For 10 crystals that contain nitrogen, the effective hole mass is computed candidate by candidate with r2SCAN in VASP until one reaches 0.420 mₑ within 0.020 mₑ.

Previously calculated band gaps for all candidates are as follows.

| candidate | structure | band gap (eV) |
|---|---|---|
| NaAsNCl | R3m | 1.34 |
| ScInN2 | Amm2 | 1.19 |
| YSc2In2N5 | C2/m | 1.82 |
| Y2ScAl2InN6 | C2/m | 1.48 |
| YSc4InN6 | P2/m | 0.92 |
| Ca3MgC4N8 | R-3m | 4.00 |
| AlB5N6 | R3 | 5.77 |
| YSc4AlN6 | P2/m | 0.56 |
| ScAlIn2N4 | I-4m2 | 1.31 |
| Y3Sc2AlN6 | P3m1 | 0.57 |

Among crystals that contain nitrogen, previous calculations indicate that those with a larger band gap mostly have a larger effective hole mass, which is used to select the next candidate. Starting with Y2ScAl2InN6, the effective hole mass is 0.441 mₑ. This is above the target, so the next candidate has a smaller band gap: ScAlIn2N4, with a band gap of 1.31 eV. It gives 0.837 mₑ. ScAlIn2N4 departs from the assumed trend, so factors other than band gap also contribute. The search continues. The next candidate, YSc4AlN6, has a smaller band gap of 0.56 eV, chosen because the last result was too high. Its result is 0.369 mₑ. Linear estimate: band gap of about 0.64 eV. Among the remaining candidates, Y3Sc2AlN6 (0.57 eV) is nearest and yields 0.414 mₑ. The target of 0.420 mₑ is met by Y3Sc2AlN6, with 0.414 mₑ, after four runs in total.